Which of 13 crystals that contain selenium has a band gap of 1.42 eV, within 0.05 eV? The band gap is calculated for one candidate at a time with PBE in GPAW 26.7.0. The table lists the formation energy of each candidate, taken from earlier calculations.

| candidate | structure | formation energy (eV/atom) |
|---|---|---|
| KNaAg2Se2 | Cm | -0.625 |
| MgCu2Se2 | P-4m2 | -0.474 |
| Sn2TeSe | R-3m | -0.348 |
| Na3YZnSe4 | P-43m | -0.975 |
| ScInSe3 | R-3c | -1.000 |
| Zn5CdSeS5 | P3m1 | -0.758 |
| MgZn2CdTe2Se2 | Cmm2 | -0.667 |
| Y4NbBi2SbSe14 | C2/m | -0.883 |
| NaAuSe | P4/nmm | -0.457 |
| Cs2Ni3Se4 | Fmmm | -0.661 |
| TaNbSe5 | Cm | -0.475 |
| GaAuGeTe3Se | P1 | -0.211 |
| Co2SeS | P2_1/m | -0.232 |

The choice is guided by earlier results for crystals that contain selenium. In these, a higher formation energy mostly comes with a smaller band gap.

The first run is for Co2SeS. Its band gap is 0.00 eV.

The value falls short. Moving to a lower formation energy, the next candidate is Na3YZnSe4 (-0.975 eV/atom). It gives 1.41 eV.

This crystal is the match. The search took two runs.